This memo records a search among 8 point defects in crystals that contain silicon for a maximum gap near the Fermi level of 1.47 eV within 0.06 eV, calculating one candidate at a time with PBEsol in VASP.

Distance to the site's neighbours for each candidate, from earlier calculations:

| candidate | crystal structure | defect | mean distance to neighbours (Å) |
|---|---|---|---|
| SiGeSn2O8 | Cmmm | In-doped, cell of 24 atoms | 2.109 |
| MgSiN2 | Pna2_1 | Cu-doped, cell of 32 atoms | 2.067 |
| ZnCu2SiSe4 | I-4 | Bi-doped, cell of 32 atoms | 2.722 |
| LuNbSi2O8 | I-4m2 | B-doped, cell of 36 atoms | 1.506 |
| TiSiO4 | Cmmm | Cl-doped, cell of 24 atoms | 2.228 |
| SiSeS | P1 | 8.33% P | 2.249 |
| TiSiGe2N4O2 | P1 | 12.5% C | 1.911 |
| SiC | P6_3mc | Al-doped, cell of 48 atoms | 1.977 |

Among point defects in crystals that contain silicon, distance to the site's neighbours and maximum gap near the Fermi level mostly move in opposite directions in earlier results: a larger distance to the site's neighbours goes with a smaller maximum gap near the Fermi level. The search uses this.

First run: Cl-doped TiSiO4, giving 1.06 eV.

The result is below the target, so the next candidate has a smaller distance to the site's neighbours: Cu-doped MgSiN2, at 2.067 Å. It gives 3.22 eV.

The last value is too high. Moving to a larger distance to the site's neighbours, the next candidate is In-doped SiGeSn2O8, with 2.109 Å. It gives 1.51 eV.

This is the crystal sought, and the search ends.